# PtRu9 (P-6m2): the pressure needed for a target lattice parameter c

Calculations with r2SCAN in the unnamed code determine at which pressure the lattice parameter c of PtRu9 (P-6m2) reaches 21.49 Å, to within 0.01 Å. Only the settings 0, 1.5, 3 and 4.5 GPa can be computed.

Starting at 3 GPa, the value is 21.43 Å. The value so far is too low. Since pressure usually shortens the lattice parameters, the next run uses 1.5 GPa, which gives 21.46 Å. A straight line through the last two runs reaches the target at about 0.0 GPa. The nearest available setting, 0 GPa, gives 21.49 Å. This is within the tolerance, so the search ends.